The aim is to find the share of Si replaced by Ge at which SiC (P6_3mc) reaches a lattice parameter a of 3.1448 Å, to within 0.0070 Å. We use HSE06 calculations, run in the unnamed code. Calculations are only available at the following settings: 0, 25, 50, 75 and 100 %.

We start at 100 %, which gives 3.2207 Å. A first run at the outermost setting gave a value that was too high. The only way to go from there is toward the other end, so we tried 50 % next and got 3.1455 Å. That is inside the tolerance for a target of 3.1448 Å, so we stop after two runs.